The question here concerns AlCdS2Cl (P2/m): what pressure brings its lattice parameter a to 4.168 Å, give or take 0.010 Å? Calculations with r2SCAN, carried out in GPAW 26.7.0, provide the answer. The calculations, however, can only be carried out at 0, 1.5, 3 and 4.5 GPa, and at no other settings.

We begin at 0 GPa, where the calculation yields 4.321 Å. The result up to this point is too high. It is known that pressure usually shortens the lattice parameters, so the setting has to be shifted accordingly, and with 3 GPa the calculation gives 4.174 Å. The result is close enough to the target value of 4.168 Å to fall within the tolerance, and the search is complete after two runs.